# Finding the biaxial strain in the (001) plane that gives PbSe (rock salt) a chosen volume per atom

The goal here is to find the biaxial strain in the (001) plane at which PbSe (rock salt) has a volume per atom of 31.320 Å³, within 0.090 Å³. We answer this with PBE, using CP2K. Calculations are available at -1.6, -0.8, 0, +0.8 and +1.6 % and at no other settings.

The search begins with a run at 0 %, which gives 30.380 Å³.

We know that stretching a crystal usually gives it more volume. With the current value too low, this points to +0.8 % as the next setting, which gives 30.819 Å³.

Following a straight line through the last two points, the target should lie near +1.71 %. So the next run is at +1.6 %, the closest setting, and gives 31.259 Å³.

This meets the tolerance, and the search finishes.

For reference, the following table collects every run from this section in the order they were made.

```
strain (%),volume per atom (Å³)
0,30.380
0.8,30.819
1.6,31.259
```